The aim is to find, among 15 crystals that contain tellurium, one with a quasiparticle mass enhancement of 1.45, within a tolerance of 0.02. The calculations use PBEsol+DMFT in w2dynamics and are done one candidate at a time. The structures used here are not relaxed with the same method. They were relaxed earlier with r2SCAN. DMFT describes the paramagnet at 600 K.

The maximum instantaneous d-shell moment of each candidate is known from earlier calculations and is listed below.

```
candidate	structure	max. instantaneous moment of a d shell (μB)
MgNi2Te3	P6_322	1.0
PdTe	rock salt	0.8
NiTe2	CdI2 type	1.0
NiTeSe	P3m1	1.0
TiTe	NiAs type	1.8
PdPtTe4	P-3m1	0.8
AlCo2AgTe4	I-42m	1.7
PdPt3Te5Se3	R3	0.8
PdTeSe	P3m1	0.9
NbTe4	P4/mcc	1.7
TiTe	WC type	1.7
TiPdTe4	P-3m1	1.6
PdTe	NiAs type	0.7
Hf5TiTe6	P-62m	1.7
AlNi2AgTe4	I-42m	1.0
```

We rely on a trend seen in earlier results for crystals that contain tellurium. Those with a larger maximum instantaneous d-shell moment mostly have a larger quasiparticle mass enhancement.

The search begins with NbTe4, and the result is 1.06.

Since the value falls short of the target, TiTe (NiAs type) was taken next because of its larger maximum instantaneous d-shell moment of 1.8 μB. The result is 1.46.

This crystal meets the target of 1.45, and the search stops after two runs.